## Ti2WSi2Ge4 (C2): density controlled by strain along [010] under uniaxial stress

Question: at which strain along [010] under uniaxial stress does the density of Ti2WSi2Ge4 (C2) reach 7.64 g/cm³, within 0.01 g/cm³? Calculations with r2SCAN in VASP answer it. Runs are possible only at the following settings: 0, +0.8, +1.6 and +2.4 %.

A first run at +0.8 % yields 7.73 g/cm³. The result so far is too high. As stretching a crystal usually lowers its density, the search moves to +1.6 %, which yields 7.68 g/cm³. A straight line through the last two runs reaches the target at about +2.24 %. The nearest available setting is +2.4 %, which gives 7.64 g/cm³. This matches the target of 7.64 g/cm³ within the tolerance, so the search ends after three runs.